### Screening crystals of three elements by elastic constant C44

Question: which of 10 crystals of three elements has an elastic constant C44 of 96 GPa, within 3 GPa? The elastic constant C44 is calculated one candidate at a time with PET-MAD-S 1.6 in UPET. Earlier calculations give the mean nearest-neighbour distance of each candidate:

```
candidate	structure	mean nearest-neighbour distance (Å)
ZrZnN2	P3m1	2.031
SrLaBi	I4/mmm	3.449
TiAl2Rh	P3m1	2.618
LiBiBr6	R-3	2.718
GaIn4N5	R-3m	2.272
CrWO6	P4/mmm	1.830
TaNb4N5	I4/m	2.159
HgGeTe2	R-3m	2.996
Ru4SiGe3	R3	2.416
Zr5CN4	R-3m	2.298
```

In earlier results for crystals of three elements, mean nearest-neighbour distance and elastic constant C44 mostly move in opposite directions: a larger mean nearest-neighbour distance goes with a lower elastic constant C44. The next candidate is chosen on that basis.

Run 1, TiAl2Rh: 56 GPa.

Below target. Next is GaIn4N5, with a smaller mean nearest-neighbour distance of 2.272 Å: 96 GPa.

This crystal matches the target within the tolerance, which ends the search after two runs.